Which of 9 crystals with the fluorite structure has a maximum zone-centre phonon frequency without LO shift of 249.4 cm⁻¹, within 20.0 cm⁻¹? The maximum zone-centre phonon frequency without LO shift is calculated with PBEsol in GPAW 26.7.0, one candidate at a time.

Earlier calculations give the bulk modulus for each candidate, as follows.

| candidate | bulk modulus (GPa) |
|---|---|
| SrF2 | 73.34 |
| CdF2 | 110.12 |
| CaCl2 | 44.23 |
| SrI2 | 24.90 |
| SrBr2 | 31.72 |
| TiO2 | 272.41 |
| NiGe2 | 126.03 |
| VH2 | 188.79 |
| SrCl2 | 38.89 |

Among crystals with the fluorite structure, those with a higher bulk modulus have mostly had a higher maximum zone-centre phonon frequency without LO shift in earlier results, and the search uses this.

Starting with VH2 gives a maximum zone-centre phonon frequency without LO shift of 1379.2 cm⁻¹. The value lies above the target, so SrI2 is chosen for its lower bulk modulus, 24.90 GPa. It yields 88.6 cm⁻¹. Drawing a straight line through the two most recent results points to a bulk modulus of roughly 45.32 GPa. Among the candidates left, CaCl2 lies closest, at 44.23 GPa, and its calculation returned 195.3 cm⁻¹. The value falls short of the target, so the next candidate has a higher bulk modulus. SrF2, at 73.34 GPa, gives 283.5 cm⁻¹. The search ended without a match. From the results and the search rule, the wanted crystal should have a bulk modulus between 44.23 GPa and 73.34 GPa, but no untried candidate falls in that range. The closest result was that of SrF2, at 283.5 cm⁻¹.